**The ionisation energy of films that contain lead: a search for a set value**

The task is to find a crystal with an ionisation energy of 6.80 eV, within 0.10 eV. There are 11 films that contain lead to choose from. We calculate them one by one with HSE06@PBE in GPAW. The structures used here come from an earlier relaxation with r2SCAN.

The band gap of every candidate is known from earlier calculations. Here they are.

| candidate | crystal structure | film | band gap (eV) |
|---|---|---|---|
| Pb2TeSe(110) | P4mm | 9.5 Å | 1.036 |
| HgPbS2(11-20) | R3m | 4.1 Å | 2.728 |
| PbSO3(010) | P2_1/m | 10.6 Å | 4.147 |
| PbSbAsO6(11-20) | P312 | 7.8 Å | 4.183 |
| MgPbSeS(11-20) | P-6m2 | 3.9 Å | 2.754 |
| SnPbTeSe(11-20) | R3m | 8.8 Å | 1.297 |
| ZnPbSeS(10-10) | P6_3mc | 10.2 Å | 1.878 |
| PbCl2(010) | Pnma | 4.5 Å | 4.267 |
| PbSe(001) | rock salt | 15.5 Å | 1.086 |
| Pb4TeSeS2(100) | C2/m | 14.1 Å | 1.678 |
| Ca2PbO4(010) | Pbam | 14.6 Å | 2.811 |

For films that contain lead, earlier results link band gap and ionisation energy. Where the band gap is larger, the ionisation energy is mostly higher too. This helps us pick candidates.

1. The search begins with ZnPbSeS(10-10), which gives 5.73 eV.
2. Too low. We need a larger band gap, so we take Ca2PbO4(010) (2.811 eV). It gives 6.05 eV.
3. The value is below the target. Next comes PbSO3(010), whose band gap is larger at 4.147 eV. The result is 6.87 eV.

This crystal meets the target of 6.80 eV. The search ends after three runs.